# Searching crystals of three elements for a chosen band gap

Which of 16 crystals of three elements has a band gap of 3.04 eV, within 0.20 eV? The band gap is calculated with revPBE in Quantum ESPRESSO 7.5, one candidate at a time. Before these calculations, the structures had already been relaxed with PBEsol. The following table lists the known mean atomic mass of each candidate:

```
candidate          mean atomic mass (u)
LaMn2Ni3 (P6/mmm)                    71
SrCd2O3 (Cmmm)                       60
LaTaO4 (C2/m)                        64
HfTi2Si3 (Cmmm)                      60
TlBiTe2 (R-3m)                      167
YVO4 (I4_1/amd)                      34
Ga4AsN3 (P-43m)                      49
MgHgO2 (P3m1)                        64
ScGaO3 (R-3)                         33
CoPtGe2 (P2_1)                      100
HfTiO4 (P-42_1m)                     48
Si5GeN8 (R-3m)                       23
CaSO4 (Cmcm)                         23
Zr3HfO8 (Pmm2)                       48
TiNb3O8 (P-43m)                      38
LaCrO3 (R-3c)                        48
```

The choice of candidates draws on a trend seen in crystals of three elements. There, a higher mean atomic mass mostly goes with a smaller band gap.

1. First up is ScGaO3, with a result of 4.45 eV.
2. That is too high, so the next candidate should have a higher mean atomic mass. The choice is SrCd2O3, whose mean atomic mass is 60 u. It gives 0.00 eV.
3. The last two results define a straight line. It reaches the target at a mean atomic mass of roughly 42 u. TiNb3O8, at 38 u, is the nearest candidate left, and it gives 0.00 eV.
4. That is too low, so the next candidate should have a lower mean atomic mass. The choice is YVO4, whose mean atomic mass is 34 u. It gives 3.00 eV.

This crystal is the one the search was looking for.